# Finding the biaxial strain in the (001) plane that gives InP (zinc blende) the wanted minimum direct gap

I searched for the biaxial strain in the (001) plane that gave InP (zinc blende) a minimum direct gap of 1.35 eV within 0.02 eV, calculating each setting with GLLB-SC in GPAW 26.7.0. The crystal structures had been relaxed with PBEsol before these calculations. Runs were possible at -1, 0, +1 and +2 % and at no other settings.

Starting at +2 %, I got 1.20 eV. The result from the first run, made at an end setting, was too low. Because no setting existed past that end, the search could only continue in one direction, and 0 % gave 1.50 eV. Drawing a straight line through the last two results put the target at roughly +1.0 %, so I ran the closest available setting, +1 %. It gave 1.35 eV. That was within the tolerance of the target, so the search stopped there.